Target: a density of 5.79 g/cm³ ± 0.01 g/cm³ for NbSeS (P3m1), by adjusting the biaxial strain in the (0001) plane. Calculations: PBE+D3(BJ), GPAW. Runs are restricted to 0, +0.8, +1.6 and +2.4 %, and no other settings can be requested.

Starting at 0 %, the result is 5.87 g/cm³. Stretching a crystal usually lowers its density. With the value so far too high, the search continues at +0.8 %, which yields 5.79 g/cm³. This is within the tolerance, so the search ends.